## The density of states near the Fermi level of Hf3N2 (R-3m) as a function of share of Hf replaced by Zr

For Hf3N2 (R-3m), the share of Hf replaced by Zr is sought at which the density of states near the Fermi level equals 0.409 states/eV per atom within a tolerance of 0.005 states/eV per atom. The density of states near the Fermi level is calculated with rSCAN using VASP. The crystal structures had been relaxed with r2SCAN beforehand. Calculations are available only at 0, 16.7, 66.7, 83.3 and 100 %.

A first calculation at 66.7 % yields 0.394 states/eV per atom. This is below the target. As a single run does not show which direction to take, a second run is made at 100 %. It gives 0.443 states/eV per atom. On a linear estimate from the last two points, the target would be met at about 77 %. A run at 83.3 %, the nearest setting available, gives 0.419 states/eV per atom. The results for 66.7 % and 83.3 %, two neighbouring settings, enclose the target of 0.409 states/eV per atom, and no setting between them is available. Neither result is within the tolerance. The closer one is 83.3 %, with 0.419 states/eV per atom, and a straight-line estimate reaches the target at about 77 %.

The table below summarises every run described above, in the sequence in which it was performed.

| share replaced (%) | DOS within 0.4 eV of the Fermi level (states/eV per atom) |
|---|---|
| 66.7 | 0.394 |
| 100 | 0.443 |
| 83.3 | 0.419 |